### Tuning the strain normal to the plane of Al2Ru (Fddd) by biaxial strain in the (001) plane

The question is which biaxial strain in the (001) plane gives Al2Ru (Fddd) a strain normal to the plane of -0.53 %, within 0.10 %. It was answered by calculations with r2SCAN in VASP. Calculations are available only at the following settings: -2, -1, +1 and +2 %.

Starting from -1 %, the first result is 0.49 %. The value so far is too high. Since a crystal that is stretched in a plane usually gets thinner across it, the next setting to try is +1 %, which gives -0.49 %. That meets the target within the tolerance, which ends the search after two runs.